The question is which biaxial strain in the (100) plane brings the density of W2Mo2SeS7 (Cm) to 6.575 g/cm³, within 0.020 g/cm³. Each run uses PET-OMat-S+D3(BJ) in UPET. Available settings for runs: -2.4, -1.2, 0, +1.2 and +2.4 %, and none in between.

A first calculation at 0 % yields 6.694 g/cm³.

It is known that stretching a crystal usually lowers its density. With the current value too high, the next setting is +1.2 %, giving 6.570 g/cm³. That meets the target of 6.575 g/cm³ within tolerance. The search stops here, after two runs.